## Finding the right share of C replaced by Si for a chosen mean nearest-neighbour distance in C (diamond)

The task is to find the share of C replaced by Si at which C (diamond) has a mean nearest-neighbour distance of 2.342 Å, within 0.040 Å, using r2SCAN calculations in VASP 6.6.1. Not every setting is open to calculation. Runs can be carried out at 0, 25, 50, 87.5 and 100 % only.

A first calculation is made at 50 %. It returns 1.886 Å. Since the result falls short and one run cannot tell the direction, another run at 25 % is made. The result is 1.693 Å.

Since the last step took the value away from the target, the next calculation goes the opposite way, to 100 %. It returns 2.356 Å. That is within the tolerance, so the search ends after three runs. For exactly 2.342 Å, interpolation between the runs gives a setting of about 98.5 %.